### Biaxial strain in the (001) plane required for a target strain normal to the plane of Sc2AlInN4 (Pmmm)

Target: a strain normal to the plane of 0.74 % for Sc2AlInN4 (Pmmm), within 0.07 %, set by biaxial strain in the (001) plane. Runs use PBE in Quantum ESPRESSO 7.5. Settings other than -1.5, -0.75, +0.75 and +1.5 % are not available.

The first run, at +0.75 %, gives −0.34 %. So far the value is too low, and a crystal that is stretched in a plane usually gets thinner across it. This points to −0.75 %, which gives 0.36 %. A straight line through the last two runs reaches the target at about −1.56 %. The nearest available setting, −1.5 %, gives 0.76 %. The target 0.74 % is met within the tolerance, which ends the search after three runs.

The following table collects each run described, in chronological order.

```
strain (%)  normal strain (%)
0.75                    −0.34
−0.75                    0.36
−1.5                     0.76
```